The task: find the strain along [010] under uniaxial stress that gives Ge3SnO8 (Immm) a band gap of 1.07 eV, within 0.01 eV. We use PBEsol in VASP 6.6.1. The available runs use -2.4, -1.2, 0, +1.2 and +2.4 %, and nothing lies in between.

We start at 0 % and obtain 1.19 eV.

Too high, and with only one run we cannot yet choose a direction. At −1.2 %, the second run yields 1.26 eV.

A linear estimate from the last two runs puts the target near +2.1 %. We run the nearest available setting, +2.4 %, and obtain 1.06 eV.

With this value inside the tolerance, no further run is needed.

The table below lists every run described above, in the order in which we make them.

```
strain (%)  band gap (eV)
0                    1.19
−1.2                 1.26
2.4                  1.06
```